# Choosing the biaxial strain in the (001) plane at which KNbO3 (cubic perovskite) attains a required minimum direct gap

This section looks for the biaxial strain in the (001) plane at which the minimum direct gap of KNbO3 (cubic perovskite) comes to 2.137 eV (to within 0.007 eV). The calculations use PBE in FLEUR MaX-R8.1. Calculations can be run only at the following settings: 0, +1, +2 and +3 %.

A first calculation at 0 % yields 2.179 eV.
With the first setting already at the limit of the range and its result too high, every remaining candidate lies on one side. Next in line is +2 %, with a result of 2.089 eV.
The last two points, joined by a straight line, reach the target at about +0.9 %. The closest available setting, +1 %, gives 2.136 eV.
The value lies inside the tolerance, so the search finishes with three runs.